Target: a minimum direct gap of 7.4 eV for BN (wurtzite), within 0.1 eV, reached by adjusting the strain along [0001] under uniaxial stress. Method: PBEsol, in VASP. We can perform runs at 0, +1, +2 and +3 %, but at no other settings.

We begin at 0 %, which yields 8.2 eV. The value obtained at the extreme setting used first is too high. This leaves only the settings on one side to be examined, beginning with +1 %, for which the calculation gives 8.1 eV.

The last step went the right way but not far enough, so the next run is at +2 %, further on. It gives 7.8 eV. A linear estimate from the last two points puts the target near +3.3 %, so the run is made at +3 %, the closest setting available, and gives 7.4 eV. With this the target of 7.4 eV is met within the tolerance, and the search is complete.